The goal is a minimum direct gap of 1.2 eV, within 0.1 eV, among 10 crystals of space group P31m that contain selenium. Each candidate is calculated in turn, using HSE06@PBE in GPAW 26.7.0. Before these calculations, the crystal structures were relaxed with PBE. Below, every candidate appears with its known mean atomic mass.

```
candidate      mean atomic mass (u)
Mg3Zn3TeSe3S2                    58
Zn3Cd3TeSe3S2                    80
Na2LiGa3Se3S3                    50
Mg6Te2SeS3                       48
Cd6Te5Se                        116
Mg3Cd3Te2SeS3                    70
Zn3Hg3TeSe3S2                   102
Zn3Pb3TeSe3S2                   104
Mg2Zn3SnSe3S3                    58
Na2SeO                           35
```

Earlier results for crystals of space group P31m that contain selenium show that those with a higher mean atomic mass mostly have a smaller minimum direct gap. This guides the choice of candidates.

First up is Zn3Pb3TeSe3S2: 1.8 eV.

With the result too high, we turn to Cd6Te5Se, which has a higher mean atomic mass (116 u). Result: 1.2 eV.

With this result, the crystal that was looked for is found after two runs.